### Finding the share of W replaced by Mo that gives WO2 (P6_3/mmc) a target mean nearest-neighbour distance

For WO2 (P6_3/mmc), we look for the share of W replaced by Mo giving a mean nearest-neighbour distance of 2.0291 Å, accepting results within 0.0007 Å. The calculations use PET-OMAD-S+D3(BJ) in UPET. Runs are possible at 0, 25, 50, 75 and 100 % and at no other setting.

The first run, at 25 %, gives 2.0261 Å. The value is below the target. With only one point, the direction is not yet known, so the next run is at 0 %, giving 2.0295 Å.

With this value inside the tolerance, the workflow finishes. By interpolation, the setting giving exactly 2.0291 Å is about 2.9 %.